I want to find, among 11 crystals that contain titanium, one with a formation energy of -2.785 eV/atom within 0.100 eV/atom. Each candidate is calculated separately with PBE in VASP 6.6.1. For each candidate I already know the mean nearest-neighbour distance from earlier calculations:

<table>
<tr><th>candidate</th><th>structure</th><th>mean nearest-neighbour distance (Å)</th></tr>
<tr><td>Li4TiS4</td><td>I-42m</td><td>2.36</td></tr>
<tr><td>Ti2Co5NiW2</td><td>P4/mmm</td><td>2.54</td></tr>
<tr><td>ZrHfTi2Se8</td><td>Cmm2</td><td>2.52</td></tr>
<tr><td>Ba2SrTi3O9</td><td>Cm</td><td>2.05</td></tr>
<tr><td>Ti2AlAg</td><td>P4/mmm</td><td>2.82</td></tr>
<tr><td>TiMo2SnS8</td><td>C2/m</td><td>2.44</td></tr>
<tr><td>Ti3Pd3Si2Ge</td><td>P-62m</td><td>2.53</td></tr>
<tr><td>TiNbCo2</td><td>Pmm2</td><td>2.52</td></tr>
<tr><td>TiAg2MoO6</td><td>P4/mmm</td><td>2.06</td></tr>
<tr><td>TiNbN2</td><td>R3m</td><td>2.01</td></tr>
<tr><td>CaTi2PbO6</td><td>Amm2</td><td>1.97</td></tr>
</table>

Earlier results for crystals that contain titanium show that those with a larger mean nearest-neighbour distance mostly have a higher formation energy. I use this to choose the next candidate.

I begin with TiMo2SnS8 and get a formation energy of -0.657 eV/atom.

The value is too high, so the next candidate is TiNbN2, with a smaller mean nearest-neighbour distance of 2.01 Å. It yields -1.056 eV/atom.

To bring the value down I need a smaller mean nearest-neighbour distance, so I calculate CaTi2PbO6 (1.97 Å) and find -2.748 eV/atom.

With this I have found the crystal for the target of -2.785 eV/atom after three runs.